The question addressed was which of 10 crystals of four elements attains a minimum direct gap of 0.48 eV, within 0.03 eV. The minimum direct gap was calculated successively for single candidates, using LDA with GPAW. All structures had been relaxed previously, using rVV10. For all candidates, the mean atomic mass was known beforehand. The values are given below.

| candidate | mean atomic mass (u) |
|---|---|
| Ge4TeSe2S (Pm) | 76.0 |
| GeBi2Sb2Te7 (P-3m1) | 135.6 |
| ScGe2SbTe5 (P3m1) | 105.6 |
| WMoTe2Se2 (P3m1) | 115.5 |
| Ga2B2AsN3 (Pmm2) | 34.8 |
| HfSnSeS3 (P3m1) | 78.7 |
| SnBiSbTe4 (R3m) | 137.1 |
| WMoTe2S2 (P3m1) | 99.9 |
| GeBi2Sb2S7 (P3m1) | 79.9 |
| Mo4Te3Se4S (Pm) | 92.9 |

Among crystals of four elements, a higher mean atomic mass has mostly been found together with a smaller minimum direct gap in earlier results. The choice of the next candidate is guided by this. The first candidate was Ga2B2AsN3, for which a minimum direct gap of 1.09 eV was obtained. A result above the target was obtained, so Mo4Te3Se4S was selected, having a higher mean atomic mass of 92.9 u. The calculation gave 0.76 eV. The value exceeds the target. Accordingly, WMoTe2Se2, whose mean atomic mass is higher at 115.5 u, was calculated next and yielded 0.49 eV. This crystal is therefore the one that was sought, and the search is ended.